Task: pick out, from 13 films with (010) faces that contain nitrogen, one with a band gap of 1.49 eV (within 0.06 eV). The band gap comes from PBEsol runs in VASP, one crystal per run. We start from known values. Earlier calculations give the mean nearest-neighbour distance listed here for each candidate.

```
candidate          crystal structure    film  mean nearest-neighbour distance (Å)
Sc3InN4(010)                    C2/m   8.0 Å                                 2.14
HfTiN(010)                      Cmmm   3.7 Å                                 2.08
ZrHfN2(010)                     Pmmn   6.8 Å                                 2.19
AlBAsN(010)                       Cm   6.6 Å                                 1.67
Zr3Hf3SiC2N3(010)                 Cm   5.0 Å                                 2.15
Al2PN(010)                        Cm   5.2 Å                                 1.96
ScAlN2(010)                     C2/m   4.5 Å                                 1.98
GaInN2(010)                       Cm  10.1 Å                                 1.96
Hf4NbC3N2(010)                  Imm2   9.0 Å                                 2.18
Ga3AlN4(010)                      Cm   4.7 Å                                 1.85
YSc2AlInN5(010)                 Imm2   4.6 Å                                 2.16
NbNO(010)                     P2_1/c   5.0 Å                                 1.90
Ta2MoCN2(010)                   Amm2   4.5 Å                                 1.99
```

Earlier results for films with (010) faces that contain nitrogen show a pattern. Those with a larger mean nearest-neighbour distance mostly have a smaller band gap. This guides our choice.

Our first choice is ScAlN2(010). The calculation gives 0.38 eV. The value falls short. We choose Ga3AlN4(010) next, since its mean nearest-neighbour distance, 1.85 Å, is smaller. It gives 1.46 eV. The search ends here. This crystal is the one.